This section looks for the pressure at which the density of TiFe2BiO6 (R3) is 6.68 g/cm³, within 0.03 g/cm³. All runs use PBE in VASP 6.6.1. Calculations can be carried out only at the following settings: 0, 3, 6, 9 and 12 GPa.

The first run, at 0 GPa, gives 6.54 g/cm³. So far the result is too low, and pressure raises the density. This points to 3 GPa as the next setting, which yields 6.68 g/cm³. Here the result falls within the tolerance, which concludes the search.